The task is to find the biaxial strain in the (001) plane that puts the volume per atom of AlP (zinc blende) at 20.42 Å³, with a tolerance of 0.04 Å³. We calculate with PET-OMat-S, using UPET 0.3.1. The available settings are -2, -1, 0, +1 and +2 %. There are no runs at any other setting.

First run, at 0 %: 20.89 Å³. Current value: too high. The physics says that stretching a crystal usually gives it more volume, so the next setting is -2 %, and it yields 20.44 Å³. This lies within the tolerance of the target, and the search is done.